Here the goal is an electron–phonon coupling constant of 0.400 for CoSi2 (fluorite), within 0.005, and the setting to vary is biaxial strain in the (110) plane. All runs use r2SCAN in the unnamed code. Keep in mind that calculations could only be done for 0, +1, +2 and +3 %.

At 0 %, the first calculation comes out at 0.388. With the first run at the end of the range already too low, the search could only move one way. Running +1 % gave 0.400. With that, the target is met within tolerance and no further runs are needed.